Calculations with r2SCAN in VASP determine which biaxial strain in the (100) plane brings the volume per atom of Ga2InSb3 (I-4m2) to 31.12 Å³, within 0.10 Å³. Only the settings -1.2, 0, +1.2 and +2.4 % are accessible to the calculations.

The first run, at 0 %, gives 30.92 Å³.

With the result too low, the search turns to the side indicated by physics: stretching a crystal usually gives it more volume. Accordingly, +1.2 % is run next and returns 31.46 Å³.

Neither 0 % nor +1.2 % reaches the tolerance, although the target of 31.12 Å³ lies between their results and the two settings are neighbours. The search therefore ends without a match. Closest: 0 %, with 30.92 Å³. By linear interpolation, the target would be reached at about +0.4 %.